We require the share of Ga replaced by Gd that brings the net spin moment per atom of Ga2O3 (R-3c) to 0.69 μB (tolerance 0.10 μB). Runs were made with the unnamed plane-wave code at the HSE06 level. For this study, calculations are possible at 25, 50, 75 and 100 % and at no other setting.

Starting at 75 %, the value obtained is 2.10 μB. Too high, and the direction is not yet known, so a second point was taken at 25 %, giving 0.70 μB. That is close enough to the target, and the search stops at this point.